### The density of Nb (bcc) as a function of the share of Nb replaced by Ta

To find the share of Nb replaced by Ta for which the density of Nb (bcc) equals 14.7 g/cm³ within 0.4 g/cm³, we run a series of PBE calculations in VASP. Runs are only possible at the following settings: 0, 25, 50, 75 and 100 %.

We start at 50 %, which gives 12.5 g/cm³.
The result lies below the target. To learn which way to go, we add a run at 0 %, which gives 8.5 g/cm³.
A straight line through the last two runs reaches the target at about 77 %. The nearest available setting is 75 %, which gives 14.5 g/cm³.
The result falls within the tolerance, which completes the search in three runs.